Target maximum lasting d-shell moment within crystals of the Cu3Au type

The search covers 12 crystals of the Cu3Au type. Its aim is a maximum lasting d-shell moment of 3.95 μB, within 0.10 μB. Each step is one calculation with PBEsol+DMFT in w2dynamics 1.1.5 on the bands of Quantum ESPRESSO 7.5. These calculations start from structures relaxed with r2SCAN. The DMFT results are for the paramagnetic state at 600 K.

Earlier calculations provide the maximum instantaneous d-shell moment for all candidates. The table gives them.

```
candidate  max. instantaneous moment of a d shell (μB)
TiNi3                                              1.6
VIr3                                               1.8
Pd3Ru                                              1.8
Mn3Pb                                              3.8
MnAu3                                              4.0
Ti3Sn                                              1.7
Au3Rh                                              1.2
NiPt3                                              1.1
FePd3                                              3.1
FePt3                                              3.1
FeNi3                                              2.8
AlPd3                                              0.7
```

Among crystals of the Cu3Au type, a larger maximum instantaneous d-shell moment mostly goes with a larger maximum lasting d-shell moment. This rule comes from earlier results. It is used to pick the next candidate. The calculation for Pd3Ru comes first. Its maximum lasting d-shell moment is 0.95 μB. The value is too low. The search moves to a larger maximum instantaneous d-shell moment. For MnAu3, with 4.0 μB, the result is 3.94 μB. This crystal meets the target of 3.95 μB. The search ends here.